Candidates are drawn from 9 crystals of space group P2 that contain oxygen, and for each in turn the band gap is calculated with r2SCAN in GPAW. The aim is a value of 3.08 eV, within 0.08 eV. The volume per atom of each candidate is known from earlier calculations and is listed below.

| candidate | volume per atom (Å³) |
|---|---|
| LaYTaNbO8 | 13.0 |
| HfSiGeO6 | 18.1 |
| TiSiGeO6 | 16.7 |
| Hf2TiGeO8 | 12.5 |
| Hf3SnO8 | 12.2 |
| Ge3SnO8 | 9.8 |
| HfGe2SnO8 | 10.6 |
| MgCdW2O8 | 11.8 |
| ZrSiGeO6 | 18.2 |

Among crystals of space group P2 that contain oxygen, a larger volume per atom has mostly gone with a larger band gap in earlier results, and the choice is guided by this.

1. For Hf2TiGeO8, the first candidate, the band gap comes out at 3.48 eV.
2. The result exceeds the target. The next candidate is therefore MgCdW2O8, whose volume per atom is smaller at 11.8 Å³, and it yields 3.64 eV.
3. MgCdW2O8 does not follow the expected tendency: its result moves away from the target, so factors other than the volume per atom play a part. With the result above the target, Ge3SnO8 follows, having a volume per atom of 9.8 Å³, which is smaller. Its result is 2.44 eV.
4. Drawing a straight line through the two latest results gives a volume per atom of roughly 10.9 Å³. HfGe2SnO8, with 10.6 Å³, is nearest among those remaining and returns 3.05 eV.

The result falls within the tolerance of the target, so this is the crystal being sought.